### Searching crystals of space group Cmmm for a chosen band gap

The task is to find, among 10 crystals of space group Cmmm, one with a band gap of 2.472 eV, give or take 0.100 eV. Each candidate is calculated in turn with r2SCAN in VASP.

Each candidate's formation energy is already known from past calculations. The table gathers them in one place.

\begin{tabular}{lr}
\hline
candidate & formation energy (eV/atom) \\
\hline
HfGeO4 & -2.80 \\
TaNb2Ru9 & -0.17 \\
Ti2SnPb3O9 & -2.24 \\
TaW3Si8 & -0.32 \\
Mg2ZnSnO4 & -1.89 \\
GaIn3 & 0.07 \\
NbInO4 & -2.50 \\
Ba3HfTi2O9 & -3.54 \\
ZrHf2GeO8 & -3.29 \\
Al6Co2NiRu3 & -0.67 \\
\hline
\end{tabular}

The choice of candidates draws on a trend seen in crystals of space group Cmmm. There, a higher formation energy mostly goes with a smaller band gap. We start with TaNb2Ru9. The calculation gives 0.000 eV. The result falls short. We turn to a crystal with a lower formation energy: NbInO4, at -2.50 eV/atom. Its result is 2.503 eV. That makes this crystal the answer. It took two runs to find it.